This search varies the biaxial strain in the (100) plane for Ga5In2Sb5As2 (Cm). The target is a density of 5.56 g/cm³, give or take 0.01 g/cm³. The calculations use PBEsol in VASP 6.6.1. The runs are limited to -1, -0.5, 0, +0.5 and +1 %.

At −0.5 %, the first run yields 5.63 g/cm³. The current value is too high. The next setting follows from physics, because stretching a crystal usually lowers its density. We choose 0 %. It yields 5.59 g/cm³. The last two runs, joined by a straight line, hit the target near +0.38 %. The closest available setting is +0.5 %, which gives 5.55 g/cm³. The result lies within the tolerance. No further runs are needed.

All runs described above are listed here in order.

| strain (%) | density (g/cm³) |
|---|---|
| −0.5 | 5.63 |
| 0 | 5.59 |
| 0.5 | 5.55 |